The aim is the strain along a shortest lattice vector under uniaxial stress at which Bi3AsSe6 (single layer) has a film height of 6.900 Å (tolerance 0.006 Å). Runs were done with PET-MAD-S 1.6 in UPET. There are no runs outside 0, +1.2, +2.4 and +4.8 %, so intermediate settings cannot be checked.

First run, at 0 %: 6.928 Å. Result of the first run is too high, and it was taken at the outermost setting. The search therefore continues on the only side left, with +2.4 %, giving 6.868 Å. A straight line through the last two runs hits the target at about +1.1 %. The nearest available setting is +1.2 %, which gives 6.898 Å. That is within the tolerance of the target, so the search stops here after three runs.